At what biaxial strain in its plane does GeTe (single layer) have an ionisation energy of 4.3 eV, within 0.1 eV? This is determined by calculation, using SCAN in VASP. Structural relaxation was carried out separately, with PBEsol, prior to these calculations. The settings that can be calculated are -3, -1.5, 0, +1.5 and +3 %. Values in between cannot be run.

At +3 % the result is 4.5 eV. Because the first setting was at the edge of the range and its value was too high, the remaining settings all lie in one direction. 0 % follows and returns 4.1 eV. On a linear estimate the target lies at roughly +1.5 %, so the next run was at +1.5 %. It gives 4.3 eV. This meets the target of 4.3 eV within tolerance. The search is complete after three runs.